The question was at which biaxial strain in the (001) plane the volume per atom of SiGe3O8 (Cmmm) would reach 9.206 Å³, within 0.009 Å³, and we answered it with rigid-ion Morse calculations in LAMMPS. Only the settings 0, +0.5, +1 and +1.5 % are admissible for the calculations.

The first run, at 0 %, gave 9.140 Å³.

Since stretching a crystal usually gives it more volume, and our value was too low, we went to +0.5 % next. It came out at 9.201 Å³.

So we had hit the target within the tolerance and stopped.